### Finding a target in-plane stress for V2ZnO6 (C2/m) by varying the biaxial strain in the (010) plane

Using PET-MAD-S 1.6 in UPET 0.3.1, we calculate the in-plane stress of V2ZnO6 (C2/m) at several settings of the biaxial strain in the (010) plane, looking for the one that gives 1.22 GPa within 0.20 GPa. Runs are available at -3, -1.5, +1.5 and +3 % and at no other settings.

We start at +3 % and get 1.57 GPa. It helps to recall that more stretching needs more tensile stress. With the value too high, this points us toward −1.5 %, which gives −1.74 GPa. The target lies between the results at −1.5 % and +3 %, so we try +1.5 %, which lies between them. It gives 1.09 GPa. That is within the tolerance, and no further runs are needed.